We want the biaxial strain in the (001) plane at which Ta (bcc) has a product of resistivity and mean free path of 4.109 ×10⁻¹⁶ Ω m², with a tolerance of 0.004 ×10⁻¹⁶ Ω m². Each run is a PBEsol calculation in the unnamed plane-wave code. Only the following settings can be used in a run: -1.5, -0.75, 0, +0.75 and +1.5 %.

We start at 0 %. The result is 4.133 ×10⁻¹⁶ Ω m².

This is too high. One run does not show which direction to go, so a second run is made at +1.5 %. It gives 4.178 ×10⁻¹⁶ Ω m².

The linear estimate from the last two runs is about −0.80 %. At −0.75 %, the nearest available setting, the result is 4.111 ×10⁻¹⁶ Ω m².

This is within the tolerance, so the search ends.